### A search among crystals that contain indium for a prescribed maximum zone-centre phonon frequency without LO shift

Which of 12 crystals that contain indium has a maximum zone-centre phonon frequency without LO shift of 264 cm⁻¹ (tolerance 20 cm⁻¹)? Candidates are evaluated sequentially with MACE-MPA-0 in MACE 0.3.16. Previously calculated bulk moduli for all candidates are as follows.

```
candidate           bulk modulus (GPa)
YSc8InN10 (P-1)                  177.2
In6As4PN (Pm)                     60.6
In2AsP (R3m)                      60.5
Cr4InAuSe8 (F-43m)                65.3
ScIn3Cu4O8 (P2/m)                112.0
Ga2InAs2P (I-4m2)                 63.7
In5As4N (R3m)                     59.2
In4Sb3P (P-43m)                   44.2
GaInCu2O4 (P-3m1)                129.0
TiIn3O6 (R3)                     143.0
Al4InAs2P3 (Imm2)                 84.6
GaIn2BiSb2 (Imm2)                 40.5
```

Earlier results for crystals that contain indium show that a higher bulk modulus mostly accompanies a higher maximum zone-centre phonon frequency without LO shift. This trend guides the choice of candidates.

1. The first calculation, for In2AsP, yields 290 cm⁻¹.
2. Since the result is too high, the next candidate has a lower bulk modulus. In5As4N, with 59.2 GPa, gives 508 cm⁻¹.
3. In5As4N departs from the assumed trend, so factors other than bulk modulus also contribute. The search continues. The next candidate, GaIn2BiSb2, has a lower bulk modulus of 40.5 GPa, chosen because the last result was too high. Its result is 185 cm⁻¹.
4. A linear estimate in bulk modulus gives about 45.1 GPa. The best match left is In4Sb3P (44.2 GPa), with 271 cm⁻¹.

This crystal is therefore identified as the one sought, and no further candidates are examined.